## ZrTiGe2 (Amm2): setting the density of states near the Fermi level by means of the biaxial strain in the (001) plane

Which biaxial strain in the (001) plane brings the density of states near the Fermi level of ZrTiGe2 (Amm2) to 0.396 states/eV per atom, within 0.004 states/eV per atom, was established by successive AM05 calculations with VASP 6.6.1. The underlying structures are those obtained from an earlier relaxation with LDA. Calculations are available only at -2, -1, 0, +1 and +2 %, so the search is confined to these settings.

The first calculation, at 0 %, gives 0.423 states/eV per atom.

Since the value exceeds the target and one run gives no indication of direction, the next calculation is placed at -1 %, yielding 0.404 states/eV per atom.

Continuing in the same direction, the calculation at -2 % gives 0.386 states/eV per atom.

The search ended without a suitable setting. The target of 0.396 states/eV per atom lies between the results for the neighbouring settings -2 % and -1 %, but neither comes within the tolerance. The closer of the two is -1 %, with 0.404 states/eV per atom, and a straight line between the two results reaches the target at about -1.4 %.